# Selection from crystals that contain vanadium on the basis of degree of spin polarisation near the Fermi level

A crystal with a degree of spin polarisation near the Fermi level of 20 %, within 3 %, was searched for among 14 crystals that contain vanadium. To this end, the degree of spin polarisation near the Fermi level was computed with VASP 6.6.1, using SCAN, for one candidate at a time. All calculations were performed on geometries previously relaxed with PBE. The mean atomic mass of each candidate, which is already known, is listed in the following table.

| candidate | structure | mean atomic mass (u) |
|---|---|---|
| LaV2AgO6 | P4/mmm | 44.5 |
| VO2 | P4_2/mnm | 27.6 |
| Hf2TiVN4 | P2/m | 64.0 |
| VO2 | rutile | 27.6 |
| TaVTe8 | P422 | 125.3 |
| TaVSe5 | Pm | 89.5 |
| VSe | NiAs type | 65.0 |
| TiVO4 | I-4m2 | 27.1 |
| NbVC2 | P-6m2 | 42.0 |
| V3Ga | P6_3/mmc | 55.6 |
| HfVP2 | Imm2 | 72.8 |
| TiVO4 | Imm2 | 27.1 |
| V3GeS4O | P-6m2 | 41.1 |
| Sr2VO4 | I4/mmm | 41.5 |

Among crystals that contain vanadium, a higher mean atomic mass has been found in earlier results to go mostly with a lower degree of spin polarisation near the Fermi level, and the selection was guided accordingly. The first candidate was HfVP2, for which a degree of spin polarisation near the Fermi level of 41 % was obtained. As the value was too high, TaVSe5 was taken next because of its higher mean atomic mass of 89.5 u. A value of 56 % was obtained. Contrary to expectation, the value obtained for TaVSe5 lies further from the target, showing that the mean atomic mass alone does not govern the outcome. The search was continued. Since the value exceeded the target, TaVTe8, with a higher mean atomic mass of 125.3 u, was calculated next, yielding 22 %. This crystal is therefore the one that was sought, and the search was ended.